# Finding the biaxial strain in the (0001) plane that gives MgZnGe2O6 (R3) a chosen volume per atom

At which biaxial strain in the (0001) plane does the volume per atom of MgZnGe2O6 (R3) reach 10.643 Å³, within 0.030 Å³? Calculations with SevenNet-0 in SevenNet answer this. For this question the available settings are 0, +1.5, +3 and +4.5 %. No other values can be computed.

The search starts at 0 %, with a result of 10.220 Å³.

Here the value is too low, and stretching a crystal usually gives it more volume. This points to +3 % as the next setting, which yields 10.628 Å³.

This is close enough to the target to fall within the tolerance, and the search finishes with two runs.